Aim of this experiment: find, among 10 crystals that contain magnesium, one with a formation energy of -1.96 eV/atom (tolerance 0.08 eV/atom). Method: PBE in VASP, one candidate after the other.

Previous calculations provide the mean nearest-neighbour distance of all candidates, and we summarise them in the table that follows.

```
candidate     structure  mean nearest-neighbour distance (Å)
Mg7Zr             Fm-3m                                3.180
MgZn3CdSe5          R3m                                2.518
Mg2Zn2Cd2SO5         Cm                                2.061
MgZnCdHgTe4        Aem2                                2.748
MgGeO2           Cmc2_1                                1.944
Mg2Hg3Pt3            Pm                                2.763
LiMg2Zn         Heusler                                2.869
MgZn2              C2/c                                2.797
MgIn2N2F2         F-43m                                2.094
MgTi2PbO6          I4mm                                1.940
```

The choice is guided by earlier results for crystals that contain magnesium. In those, crystals with a larger mean nearest-neighbour distance mostly show a higher formation energy.

1. We begin with MgZn3CdSe5. Result: -0.78 eV/atom.
2. Too high. The next candidate should have a smaller mean nearest-neighbour distance, so we take MgGeO2, whose mean nearest-neighbour distance is 1.944 Å. Result: -1.72 eV/atom.
3. From a linear estimate through the two most recent results, the target should lie at a mean nearest-neighbour distance of about 1.797 Å. The next candidate is MgTi2PbO6, with 1.940 Å, and it gives -2.56 eV/atom.

At this point the protocol stops. The rule we followed, together with the results collected so far, places the mean nearest-neighbour distance of the wanted crystal between 1.940 Å and 1.944 Å. No candidate that remains untried has a mean nearest-neighbour distance in that interval. The nearest value we obtained was -1.72 eV/atom, for MgGeO2.